Matching a maximum zone-centre phonon frequency without LO shift within crystals that contain arsenic

This search goes through 11 crystals that contain arsenic until one reaches a maximum zone-centre phonon frequency without LO shift of 388.77 cm⁻¹ within 10.00 cm⁻¹. Calculations use SevenNet-l3i5 in SevenNet 0.13.0, one candidate at a time.

Known values of the mean atomic mass for the candidates:

| candidate | structure | mean atomic mass (u) |
|---|---|---|
| Ga4SbAs2P | R3m | 72.68 |
| AlBSbAs | P3m1 | 58.62 |
| Al6Sb3As2P | P31m | 59.00 |
| Al3Ga3As2P4 | Pmm2 | 46.99 |
| Li2AuAsTe4 | P-42m | 99.52 |
| ScAs | rock salt | 59.94 |
| Au2AsPO8 | C2 | 52.32 |
| CaAsO3 | Fm-3m | 32.60 |
| In2AsP | P-4m2 | 83.88 |
| Al2GaSbAs2 | I-4m2 | 65.88 |
| Al2Ga4As3P3 | P3m1 | 54.21 |

For crystals that contain arsenic, earlier results link a higher mean atomic mass to a lower maximum zone-centre phonon frequency without LO shift in most cases. This trend guides which candidate is tried next.

1. Starting with CaAsO3, we obtain a maximum zone-centre phonon frequency without LO shift of 660.09 cm⁻¹.
2. That is too high, so a crystal with a higher mean atomic mass comes next: Al2Ga4As3P3, with a mean atomic mass of 54.21 u. It gives 385.38 cm⁻¹.

This is the crystal the search was looking for.